The question was which of 11 crystals of two elements has a minimum optical phonon frequency of 42.1 cm⁻¹, within 4.0 cm⁻¹. I calculated the minimum optical phonon frequency one candidate at a time with HSE12 in the unnamed code. Earlier calculations already give the mean nearest-neighbour distance of every candidate, listed below.

| candidate | mean nearest-neighbour distance (Å) |
|---|---|
| AgPt (P4/nmm) | 2.79 |
| Y2S3 (P-3m1) | 2.72 |
| Y2O3 (P-3m1) | 2.26 |
| Pt4Mo (I4/m) | 2.73 |
| Ag5Sn (R32) | 2.95 |
| NbRh3 (Cu3Au type) | 2.71 |
| Ga2Te5 (I4/m) | 2.69 |
| TiPd (Pmma) | 2.71 |
| Y2Se3 (P-3m1) | 2.83 |
| Au5Sn (R32) | 2.93 |
| AuSn (NiAs type) | 2.84 |

Earlier results for crystals of two elements show that those with a larger mean nearest-neighbour distance mostly have a lower minimum optical phonon frequency, so I used that to guide the choice. Starting with TiPd, I got a minimum optical phonon frequency of 81.5 cm⁻¹. Too high, so I picked Au5Sn, whose mean nearest-neighbour distance of 2.93 Å is larger. Its result was 39.5 cm⁻¹. Since this is within the tolerance, this crystal is the answer, found after two runs.